Runs with PBEsol in the unnamed code are used to find the pressure at which SrCa5Li3Pt3 (Cm) reaches a volume per atom of 26.686 Å³. A deviation of up to 0.100 Å³ is accepted. The settings available for runs are 0, 0.5, 1 and 2 GPa, and no others.

At 0 GPa, the first run yields 27.552 Å³.

So far the result is too high. Since pressure lowers the volume per atom, the next run uses 1 GPa. The result is 26.417 Å³.

Since the target falls between the results at 0 GPa and 1 GPa, 0.5 GPa comes next. There the value is 26.944 Å³.

The target of 26.686 Å³ lies between the results for 0.5 GPa and 1 GPa. Neither result is within the tolerance. The closer one is 0.5 GPa, with 26.944 Å³. A straight line between the two results reaches the target at about 0.74 GPa.